Pressure and the lattice parameter c of GeSnSeS (R3m)

Goal: find the pressure at which the lattice parameter c of GeSnSeS (R3m) reaches 19.881 Å, within 0.050 Å. Calculations with vdW-DF-cx in SIESTA are used to answer this. Runs can be done at 0, 2, 4 and 8 GPa only.

At 0 GPa, the first calculation returns 20.268 Å. Because pressure usually shortens the lattice parameters, a value that is too high means stepping toward 4 GPa. Result: 19.611 Å.

Drawing a straight line through the two latest results puts the target at about 2.4 GPa, so 2 GPa is used as the nearest available setting. Result: 19.867 Å. Close enough to 19.881 Å. Done after three runs.